At which biaxial strain in the (110) plane does ZrHfTi2O8 (P-4m2) reach a density of 5.462 g/cm³, within 0.006 g/cm³? We settle this with PBEsol calculations done in VASP. The setup allows runs at -2.4, -1.6, -0.8 and 0 % only, and nothing in between.

At 0 %, the starting point, the result is 5.390 g/cm³. Our current value was too low. Physics helps here: stretching a crystal usually lowers its density. That fixes the side of the next setting, -0.8 %, and the run there gave 5.425 g/cm³.

Drawing a straight line through the last two results puts the target at roughly -1.65 %. The next run was therefore at -1.6 %, the nearest available setting, and gives 5.462 g/cm³. That result falls inside the tolerance, and the search ends after three runs.